**Matching a target maximum atomic spin moment within crystals that contain vanadium**

Which of these 9 crystals that contain vanadium reaches a maximum atomic spin moment of 0.961 μB (within 0.030 μB)? We check one candidate after another with BLYP calculations in SIESTA 5.4.2. Earlier calculations give the mean nearest-neighbour distance for each candidate:

| candidate | structure | mean nearest-neighbour distance (Å) |
|---|---|---|
| TiVO4 | Cmmm | 1.9535 |
| K2VCS | P-6m2 | 2.6180 |
| HfVO4 | Cmmm | 1.9918 |
| V2CuO6 | C2/m | 1.7604 |
| VO2 | P4_2/mnm | 1.9408 |
| NbVO4 | Cmmm | 2.0221 |
| CsRbVF6 | F-43m | 2.1783 |
| V3CrO6 | R3 | 1.9982 |
| Ti2TaVO8 | Immm | 1.9959 |

To choose among the candidates, we lean on earlier results for crystals that contain vanadium. In those, a larger mean nearest-neighbour distance mostly came with a larger maximum atomic spin moment. Starting with HfVO4, we get 1.040 μB. That is too high, so we pick a crystal with a smaller mean nearest-neighbour distance next: TiVO4, whose mean nearest-neighbour distance is 1.9535 Å. It gives 0.971 μB. The result falls inside the tolerance, so this crystal is the one we were after.